Target: an electron affinity of 4.508 eV for GeSnSb4Te8 (single layer), within 0.030 eV. The setting to vary is the biaxial strain in its plane. All runs use LDA in CP2K. The search is limited to 0, +1, +2 and +4 %. Runs cannot be made at any other setting.

The opening run uses 0 %. It yields 4.371 eV. The first run used the setting at one end of the range. Its value was too low. Only settings on one side remain. The next run uses +2 %. It gives 4.680 eV. The last two runs define a straight line. It meets the target near +0.9 %. The run is made at +1 %, the nearest setting, and gives 4.528 eV. The run at +1 % gives 4.528 eV. That meets the target of 4.508 eV. The search took three runs.

The runs above are summarized in the table below. They are listed in the sequence in which they were run.

```
strain (%)  electron affinity (eV)
0                            4.371
2                            4.680
1                            4.528
```